**Finding the strain along [0001] under uniaxial stress that gives Mg4SiSnO8 (P3m1) a target volume per atom**

At which strain along [0001] under uniaxial stress does the volume per atom of Mg4SiSnO8 (P3m1) reach 11.360 Å³, within 0.004 Å³? You answer this with PBEsol calculations in VASP. Only the settings 0, +0.5, +1 and +1.5 % are available for runs.

The search begins at 0 %, which gives 11.279 Å³. The current value is too low. From physics we know that stretching a crystal usually gives it more volume, so +0.5 % is the sensible next choice. It yields 11.305 Å³.

From a linear estimate, the target lies at about +1.56 %. You run the nearest setting, +1.5 %, which gives 11.360 Å³. With this result the search is complete.